Finding the strain along [110] under uniaxial stress that gives AuRhPb4 (I422) a target transverse strain

Find the strain along [110] under uniaxial stress for which the transverse strain of AuRhPb4 (I422) is 0.632 %, to within 0.060 %. The transverse strain comes from PBEsol calculations in VASP 6.6.1. The available settings are -1.6, -0.8, +0.8 and +1.6 %. There are no runs at any other setting.

The first calculation, at +1.6 %, yields -0.569 %. The value so far is too low. Since a crystal that is stretched in one direction usually shrinks across it, the next setting to try is +0.8 %, on the side that this points to. It gives -0.290 %. On a straight line through the last two results, the target sits at about -1.84 %. At -1.6 %, the nearest setting, we get 0.605 %. This lies within the tolerance of the target, and the search is done.